Calculations with MACE-MPA-0 in MACE 0.3.16 determine the share of Ti replaced by Sn at which Na2TiO3 (C2/c) has a volume per atom of 12.3 Å³, to within 0.1 Å³. Runs are available only at 0, 25, 50, 75 and 100 %.

The search begins at 100 %, with a result of 12.6 Å³. Run one sat at the edge of the available settings and came out too high. With one side left to search, 75 % is next. Result: 12.3 Å³. This is within tolerance. The search ends.